Find the biaxial strain in the (001) plane at which SnO (P4/nmm) has a mean nearest-neighbour distance of 2.192 Å, within 0.002 Å. The runs use LDA in CP2K. Only the settings -1.6, -0.8, 0, +0.8 and +1.6 % can be used for runs.

The first run, at 0 %, gives 2.208 Å.

With the value too high and given that stretching a crystal usually moves its atoms apart, the search moves to -1.6 %. Result: 2.192 Å. This matches 2.192 Å within the tolerance, which ends the search.